At which pressure does the band gap of AlInSe3 (R-3c) reach 0.72 eV, within 0.03 eV? We answer this with mBJ calculations in VASP 6.6.1. We take the crystal structures from relaxations carried out beforehand with PBE. Our calculations admit no settings other than 0, 2, 4, 6 and 8 GPa.

The search opens with a run at 0 GPa. It yields 0.44 eV.

An extreme setting starts the search, and its result falls short of the target. This leaves candidates on one side only. Among them, 4 GPa comes next and gives 0.78 eV.

The results at 0 GPa and 4 GPa bracket the target. We therefore calculate at 2 GPa, between them, and find 0.62 eV.

No available setting meets the target of 0.72 eV. It lies between the results for the neighbouring settings 2 GPa and 4 GPa, but both miss the tolerance. The search reports 4 GPa as the closest, with 0.78 eV, and a linear interpolation places the target at about 3.2 GPa.